# Screening films with (001) faces that contain sulfur for a target work function

To find which of 15 films with (001) faces that contain sulfur came to a work function of 5.30 eV, within 0.08 eV, candidates were calculated singly in VASP with PBEsol. Below, each candidate is listed with its mean nearest-neighbour distance, taken from earlier calculations.

\begin{tabular}{lrrr}
\hline
candidate & crystal structure & film & mean nearest-neighbour distance (Å) \\
\hline
CoS2(001) & Pa-3 & 10.8 Å & 2.173 \\
LuS(001) & rock salt & 5.3 Å & 2.653 \\
Pd4S(001) & P-42\_1c & 5.5 Å & 2.258 \\
NiS(001) & rock salt & 14.0 Å & 2.201 \\
Re2Te3S(001) & – & 13 Å, S at the surface & 2.508 \\
PdSeS(001) & P2\_1/c & 11.3 Å & 2.269 \\
CoSbS(001) & Pbca & 5.8 Å & 2.253 \\
Hf3S4(001) & C2/m & 5.6 Å & 2.532 \\
ReTeS(001) & F-43m & 15.0 Å & 2.466 \\
NbS2(001) & I4\_1/amd & 11.9 Å & 2.391 \\
PtSnS(001) & P2\_13 & 12.2 Å & 2.440 \\
NbPS(001) & Immm & 11.9 Å & 2.435 \\
Mn3Cd2S5(001) & – & 12 Å, Cd at the surface & 2.458 \\
RuSbS(001) & P2\_1/c & 11.5 Å & 2.369 \\
PtS2(001) & Pnnm & 9.2 Å & 2.249 \\
\hline
\end{tabular}

The search was guided by a trend seen earlier for films with (001) faces that contain sulfur: where the mean nearest-neighbour distance was larger, the work function was mostly smaller.

Pd4S(001) was calculated first. Its work function was 5.16 eV. Since the value fell short of the target, the next candidate was PtS2(001), with a smaller mean nearest-neighbour distance of 2.249 Å. Its result was 5.03 eV. Contrary to the rule of thumb, PtS2(001) gave a value further from the target. The mean nearest-neighbour distance alone did not decide the outcome. A candidate with a smaller mean nearest-neighbour distance was needed because the result was too low. NiS(001), with 2.201 Å, gave 5.25 eV. With this result the crystal sought was found, and no further candidates were calculated.